Calculations with PET-OMat-S in UPET are used to identify which of 13 crystals of space group R-3m has an elastic constant C11 of 306.6 GPa, to within 10.0 GPa. They are done one candidate at a time. The table below lists the volume per atom of every candidate, taken from earlier calculations.

| candidate | volume per atom (Å³) |
|---|---|
| GeSn5N8 | 13.1 |
| Hf2Nb3N5 | 11.3 |
| Nb2AgRu3 | 16.1 |
| Y2Sc2InN5 | 13.1 |
| CsK3Cl4 | 35.2 |
| Y4InN5 | 14.4 |
| AlGaCu | 16.2 |
| Ti2Fe4SnC | 12.2 |
| Ge2Pb3Te5 | 31.9 |
| Co2Ni4Pd | 11.6 |
| Bi | 36.7 |
| Fe2SbBr | 20.3 |
| MnAl2Pt4Ru | 15.0 |

In earlier results for crystals of space group R-3m, the volume per atom and the elastic constant C11 mostly move in opposite directions: a larger volume per atom goes with a lower elastic constant C11. This is used to select the next candidate.

The first candidate is Co2Ni4Pd, and its elastic constant C11 comes out as 326.1 GPa.

This is too high, so a crystal with a larger volume per atom is chosen next: GeSn5N8, with a volume per atom of 13.1 Å³. It gives 317.9 GPa.

The value is above the target, which points to a larger volume per atom. Accordingly, Y4InN5 (volume per atom 14.4 Å³) is calculated and gives 301.5 GPa.

With this value the target of 306.6 GPa is met within the tolerance, and this crystal is taken as the one sought.